### Searching among crystals that contain lanthanum for a target longitudinal speed of sound

This part of the report searches 14 crystals that contain lanthanum for one with a longitudinal speed of sound of 3.257 km/s, within 0.200 km/s, and the longitudinal speed of sound of each candidate is calculated in turn with r2SCAN in the unnamed code.

Each candidate is listed below together with its mean atomic mass, which was known in advance.

```
candidate	mean atomic mass (u)
LaNbO4 (C2/c)	49.30
KLaSn2O6 (Pmm2)	51.14
LaAl (CsCl type)	82.95
LaCd (CsCl type)	125.66
LaAlGe (I4_1md)	79.51
LaYAl2O6 (P4/mmm)	37.78
LaGa3Rh (I4mm)	90.20
LaNbO4 (P2/c)	49.30
La5As4P (Immm)	102.52
LaAg2 (P6/mmm)	118.22
KLaTi2O6 (Fm-3m)	36.97
La4CdS6O (P6_3mc)	73.03
LaNbSiGeO8 (I-4m2)	38.38
La2Si3N4O3 (P-42_1m)	38.84
```

Among crystals that contain lanthanum, previous results suggest that when the mean atomic mass is higher, the longitudinal speed of sound is mostly lower, so this relation was used to select candidates.

I started with KLaTi2O6, and its longitudinal speed of sound comes out as 8.269 km/s. The result is too high, which points to a higher mean atomic mass. The next candidate is therefore LaCd, with a mean atomic mass of 125.66 u, and it gives 3.227 km/s. Since this result lies within the tolerance, this crystal is the one being looked for, and the search was complete after two runs.